**Which of the crystals that contain aluminium has the wanted density of states near the Fermi level?**

Which of 13 crystals that contain aluminium has a density of states near the Fermi level of 0.31 states/eV per atom, within 0.03 states/eV per atom? To answer this, we calculate the density of states near the Fermi level with rev-vdW-DF2 in CP2K 2026.2, one candidate at a time.

Each candidate's mean nearest-neighbour distance has been calculated before, and the values are summarised below.

```
candidate   structure  mean nearest-neighbour distance (Å)
Al4Sb2AsN         R3m                                2.338
La2AlPtSn2       Imm2                                2.885
NbAlP2Cl2        P2/m                                2.491
Al2CuRu        P4/mmm                                2.583
Al2GaAsN2       I-4m2                                2.051
Al3InAs4         P2/m                                2.656
AlWB             Cmcm                                2.169
LaYAl4          F-43m                                2.997
TiAl           P4/mmm                                2.811
Ti2AlCu          Pmmm                                2.630
AlAg         I4_1/amd                                2.863
NbAlTe2Se2      P-6m2                                2.719
AlW              Cmmm                                2.695
```

Among crystals that contain aluminium, earlier results show a general pattern: where the mean nearest-neighbour distance is larger, the density of states near the Fermi level is mostly higher as well. This helps guide the search.

For the first candidate, AlW, the density of states near the Fermi level is 0.45 states/eV per atom. This is above the target. A smaller mean nearest-neighbour distance should help. Al2CuRu has a mean nearest-neighbour distance of 2.583 Å, and its result is 0.30 states/eV per atom. This matches the target within the tolerance, so this crystal is the one we were looking for.